# Search for a given density of states near the Fermi level among crystals that contain molybdenum

For 16 crystals that contain molybdenum, the density of states near the Fermi level is calculated successively with PBE in VASP until one is found with a value of 0.51 states/eV per atom, within 0.02 states/eV per atom. For each candidate the mean nearest-neighbour distance is known from prior calculations, as set out below.

| candidate | mean nearest-neighbour distance (Å) |
|---|---|
| WMo (R3) | 2.61 |
| Ta3Mo (P4/mmm) | 2.84 |
| Ta2WMo3 (Amm2) | 2.74 |
| MoB (Cmcm) | 2.09 |
| Hf2NbMoN4 (I-4m2) | 2.21 |
| Ni4WMo3 (P-6m2) | 2.65 |
| W2MoSiC2 (Amm2) | 2.26 |
| PtMo (Pmma) | 2.75 |
| La2MoSbSe2 (P-4m2) | 2.95 |
| Nb3W2Mo (P3m1) | 2.79 |
| Hf4Mo2BN (P-3m1) | 2.46 |
| TaWMoP3 (P3m1) | 2.48 |
| TiMoPb2O6 (P4/mmm) | 2.13 |
| Ti3CoRuMo (P4mm) | 2.65 |
| Mo2SiP (P-6m2) | 2.47 |
| Mo2AlC (P6_3/mmc) | 2.29 |

Earlier results for crystals that contain molybdenum show that those with a larger mean nearest-neighbour distance mostly have a higher density of states near the Fermi level, and this tendency guides the choice of candidates.

For TaWMoP3, the first candidate, the density of states near the Fermi level is found to be 0.45 states/eV per atom.

This result is too low, so a crystal with a larger mean nearest-neighbour distance is taken next: WMo, whose mean nearest-neighbour distance is 2.61 Å. It gives 0.42 states/eV per atom.

The calculation for WMo departs from the target rather than approaching it. This indicates that other factors besides the mean nearest-neighbour distance play a part. The search goes on. As the result is too low, Ta2WMo3 is chosen next, its mean nearest-neighbour distance of 2.74 Å being larger. It produces 0.51 states/eV per atom.

This crystal thus satisfies the condition of the search, which ends here.